The task is to find, among 9 crystals of four elements, a crystal with a maximum zone-centre phonon frequency without LO shift of 433.81 cm⁻¹, within 20.00 cm⁻¹. Candidates are calculated one at a time with PET-OMAD-S in UPET 0.3.1.

Previously calculated values of volume per atom are as follows.

| candidate | volume per atom (Å³) |
|---|---|
| Ta2RuCN2 (Pm) | 11.236 |
| Zn4SiPb3As8 (C2) | 24.983 |
| La3Mo2N3O4 (Immm) | 13.451 |
| HfTi3Si3Ge (Pm) | 15.370 |
| MgZnHgTe3 (P3m1) | 31.920 |
| NbRuCN (P-6m2) | 11.803 |
| BaCaAsI (Pmm2) | 46.444 |
| SrCaTi2O6 (P4/mmm) | 11.544 |
| SnPbTeS (Pmm2) | 29.188 |

In earlier results for crystals of four elements, the maximum zone-centre phonon frequency without LO shift is mostly lower when the volume per atom is larger. This relation is used to select the next candidate.

1. First, MgZnHgTe3 is calculated. Its maximum zone-centre phonon frequency without LO shift is 259.55 cm⁻¹.
2. Too low. Moving to a smaller volume per atom, the next candidate is Zn4SiPb3As8 (24.983 Å³), with a result of 365.45 cm⁻¹.
3. Since the value falls short of the target, a crystal with a smaller volume per atom is chosen next. This is La3Mo2N3O4, at 13.451 Å³, which gives 700.45 cm⁻¹.
4. Too high. Moving to a larger volume per atom, the next candidate is HfTi3Si3Ge (15.370 Å³), with a result of 438.53 cm⁻¹.

This crystal therefore meets the criterion, and the search stops after four runs.